We want a crystal with a lattice parameter a of 2.990 Å, to within 0.030 Å, from a list of 11 crystals of the CsCl type. The calculations, with PBE in the unnamed code, go one candidate at a time. The mean atomic mass needs no new calculation, since it is known for every candidate. Here it is.

```
candidate  mean atomic mass (u)
RbBr                         83
CoMo                         77
TiNi                         53
NbW                         138
FeRu                         78
TiPt                        121
GaSn                         94
CoSi                         44
CuAu                        130
AgMo                        102
InSn                        117
```

For crystals of the CsCl type, earlier results suggest a useful rule: where the mean atomic mass is higher, the lattice parameter a is mostly larger too. This helps decide which candidate to try.

We start with CoSi. Its lattice parameter a is 2.785 Å.

Since the value falls short, the search moves to TiNi, whose mean atomic mass of 53 u is higher. It gives 3.011 Å.

The value now falls within the accepted range around the target, so this is the crystal the search was after.